We wanted to find the strain along [0001] under uniaxial stress at which AlBSbP (P3m1) had a mean nearest-neighbour distance of 2.168 Å, give or take 0.001 Å. For that we ran r2SCAN in VASP 6.6.1. Only the settings 0, +0.8, +1.6 and +2.4 % are admissible for the calculations.

We opened with a run at 0 %. It returned 2.163 Å.

At this point the value was too low. We knew that stretching a crystal usually moves its atoms apart, so we moved to +1.6 %, which gave 2.172 Å.

We drew a straight line through the last two points, which hit the target near +0.89 %. We ran at +0.8 %, the closest setting we had, and got 2.168 Å.

That was within the tolerance, so we stopped there.